## Finding the pressure that gives ZnO (zinc blende) a target lattice parameter a

Target: a lattice parameter a of 4.4843 Å ± 0.0050 Å for ZnO (zinc blende). The setting varied is pressure, and each run is a PBEsol calculation in Quantum ESPRESSO. The available settings are limited to 0, 3, 6, 9 and 12 GPa.

Starting at 0 GPa, the value obtained is 4.5507 Å.

It is known that pressure usually shortens the lattice parameters. As the value at this point was too high, 6 GPa was chosen next and returned 4.4943 Å.

The direction was correct but the step too short. A run at 9 GPa returns 4.4693 Å.

Between the neighbouring settings 6 GPa and 9 GPa the result passes through 4.4843 Å, but no available setting lands within the tolerance. The best is 6 GPa, which gave 4.4943 Å. By linear interpolation the target would be reached at about 7.2 GPa.